### Adjusting biaxial strain in the (0001) plane to reach a target mean nearest-neighbour distance for V3Pb (P6_3/mmc)

Which biaxial strain in the (0001) plane gives V3Pb (P6_3/mmc) a mean nearest-neighbour distance of 2.6083 Å, within 0.0010 Å? Each run is an r2SCAN calculation in VASP. Only the settings -1, -0.5, 0, +0.5 and +1 % are open for runs.

The first run, at 0 %, gives 2.5938 Å. So far the result is too low. Because stretching a crystal usually moves its atoms apart, the search moves to +0.5 %. The result there is 2.6007 Å. From a linear estimate, the target lies at about +1.05 %. Running the nearest setting, +1 %: 2.6076 Å. That is near enough to 2.6083 Å, so the search ends after three runs.